# Share of Rh replaced by Pt and the mean nearest-neighbour distance of Ni2Rh3Ru (C2/m)

PBEsol calculations in VASP locate the share of Rh replaced by Pt that gives Ni2Rh3Ru (C2/m) a mean nearest-neighbour distance of 2.62 Å, within 0.01 Å. The setup permits calculations at 0, 33.3, 66.7 and 100 % and at no other settings.

The first run, at 0 %, gives 2.58 Å. The first run takes the outermost setting and undershoots the target. With settings available on one side only, 66.7 % comes next and produces 2.60 Å.

That moves toward the target but falls short, so we continue to 100 % and get 2.62 Å. That meets the target of 2.62 Å within the tolerance, and the search stops.

For reference, the table lists each run described above in order of execution.

| share replaced (%) | mean nearest-neighbour distance (Å) |
|---|---|
| 0 | 2.58 |
| 66.7 | 2.60 |
| 100 | 2.62 |